Target: a mean nearest-neighbour distance of 2.5715 Å for Ti2WMoSi4 (Pm), with a tolerance of 0.0020 Å. We vary the biaxial strain in the (001) plane and calculate each case with PBE in GPAW. The settings we can actually compute are 0, +1, +2 and +3 %, and no others.

The first run, at 0 %, gives 2.5297 Å. We are too low at the moment. We know that stretching a crystal usually moves its atoms apart. That points to +1 %, which gives 2.5454 Å. A straight line through the last two runs reaches the target at about +2.7 %. The nearest available setting is +3 %, and it gives 2.5726 Å. The result matches 2.5715 Å within the tolerance, which ends the search after three runs.